**Finding the biaxial strain in the (0001) plane that sets the minimum direct gap of Ba3CaNb2O9 (P6_3/mmc)**

At which biaxial strain in the (0001) plane does the minimum direct gap of Ba3CaNb2O9 (P6_3/mmc) reach 3.775 eV, within 0.010 eV? Calculations with r2SCAN in VASP 6.6.1 answer this. Only the values -2, -1, 0, +1 and +2 % can be sampled in the calculations.

A first run at 0 % yields 3.680 eV. The result is below the target. A single run cannot show the direction, so the next run is at +2 %. It gives 3.542 eV. From a straight line through the last two points, the target lies at about −1.4 %. The run at −1 % gives 3.741 eV. The direction was right, but the step was too small. A run further on, at −2 %, gives 3.799 eV. The search stops here with no result within the tolerance. The neighbouring settings −2 % and −1 % bracket the target of 3.775 eV. The closer one is −2 %, at 3.799 eV. A linear estimate between them puts the target at about −1.6 %.

The runs are collected in the table that follows, in the order they were carried out.

| strain (%) | minimum direct gap (eV) |
|---|---|
| 0 | 3.680 |
| 2 | 3.542 |
| −1 | 3.741 |
| −2 | 3.799 |